Finding the pressure at which GaB3N4 (Imm2) reaches a target effective electron mass

The effective electron mass of GaB3N4 (Imm2) depends on the pressure. Runs with r2SCAN+D3(BJ) in VASP are used to find where it comes to 0.393 mₑ, within 0.010 mₑ. Runs can only be done at 0, 2, 4, 6 and 8 GPa. Nothing in between is available.

Starting at 0 GPa, the calculation returns 0.610 mₑ. With the first run at an extreme setting giving too high a value, there was only one way to go, and 2 GPa was run next, giving 0.520 mₑ. A straight line through the last two runs reaches the target at about 4.8 GPa. The nearest available setting is 4 GPa, which gives 0.466 mₑ. Joining the last two results by a straight line gives about 6.7 GPa for the target. At 6 GPa, the nearest setting, the result is 0.428 mₑ. From a linear estimate through the last two points, the target lies near 7.8 GPa. The closest available setting, 8 GPa, yields 0.400 mₑ. That is close enough to the target of 0.393 mₑ, so the search stops here after five runs.

The table lists all runs described above, in the order in which they were made.

| pressure (GPa) | electron mass (mₑ) |
|---|---|
| 0 | 0.610 |
| 2 | 0.520 |
| 4 | 0.466 |
| 6 | 0.428 |
| 8 | 0.400 |